### Selection from crystals of three elements on the basis of maximum zone-centre phonon frequency without LO shift

Which of 14 crystals of three elements has a maximum zone-centre phonon frequency without LO shift of 694.82 cm⁻¹, within 20.00 cm⁻¹? Candidates are calculated one by one, using LDA in GPAW.

Known values of mean atomic mass for the candidates are as follows.

| candidate | mean atomic mass (u) |
|---|---|
| MgHfO3 (P4mm) | 50.16 |
| Al2SbAs (R3m) | 62.66 |
| HfAg3C (Pm-3m) | 102.82 |
| GaAuTe2 (P3m1) | 130.47 |
| NaAlS2 (I4_1/amd) | 28.52 |
| HfNiSn (half-Heusler) | 118.63 |
| CsNa2As (Heusler) | 63.45 |
| BeGeAs2 (R3m) | 57.87 |
| LaAlO3 (cubic perovskite) | 42.78 |
| K2ICl (R-3m) | 60.14 |
| In3As2P (I-4m2) | 87.55 |
| BPO4 (I-4) | 17.63 |
| YPtBi (half-Heusler) | 164.32 |
| MgZnSn (half-Heusler) | 69.46 |

Earlier results for crystals of three elements show that those with a higher mean atomic mass mostly have a lower maximum zone-centre phonon frequency without LO shift. This guides the choice of candidates. We began with CsNa2As, which gives 142.89 cm⁻¹. Next comes BPO4, chosen for its lower mean atomic mass of 17.63 u because the last result was too low, and it yields 1113.00 cm⁻¹. The last two results, joined by a straight line, point to a mean atomic mass of about 37.38 u. LaAlO3, with 42.78 u, is the closest remaining candidate and gives 701.68 cm⁻¹. This crystal meets the requirement, and no further candidates need checking.